Among 11 crystals of three elements, one with a minimum optical phonon frequency of 30.0 cm⁻¹, within 5.0 cm⁻¹, is sought. Candidates are calculated one at a time with PBEsol in VASP. The table lists the bulk modulus of each candidate from earlier calculations.

```
candidate     structure  bulk modulus (GPa)
LiInTe2           I-42d                  26
Zn6TeS5            P3m1                  72
LuRu2Si2         I4/mmm                 173
Cs5Br4Cl           I4/m                  13
ZrHfO4            P-4m2                 199
Zn3CdTe4          P-43m                  48
TiAlRu2         Heusler                 229
Rb3BrCl2          P-3m1                  16
NiAsS             P2_13                 130
NaBO2             I-42d                 153
InAgAu     half-Heusler                  87
```

Earlier results for crystals of three elements show that those with a higher bulk modulus mostly have a higher minimum optical phonon frequency. This guides the choice. First comes TiAlRu2, which gives 191.4 cm⁻¹. The value is too high, so Cs5Br4Cl is tried next for its lower bulk modulus of 13 GPa. It gives 32.6 cm⁻¹. The search therefore ends here with the crystal sought.